Zr2NiPtSn2 (R3m): finding the strain along [1-100] under uniaxial stress that gives a chosen uniaxial stress

Which strain along [1-100] under uniaxial stress gives Zr2NiPtSn2 (R3m) a uniaxial stress of -4.488 GPa, within 0.400 GPa? To find out, we ran PET-MAD-S 1.6 calculations in UPET 0.3.1 at several settings. The calculations are restricted to the following settings: -3, -1.5, +1.5 and +3 %.

The initial setting is +1.5 %, and it gives 2.215 GPa. With the value too high, the choice of the next setting follows from the fact that more stretching needs more tensile stress. Accordingly, -3 % is tried next, and it yields -4.714 GPa. This is within the tolerance, and the search ends with two runs in total. Between the runs, the interpolated setting for exactly -4.488 GPa is about -2.85 %.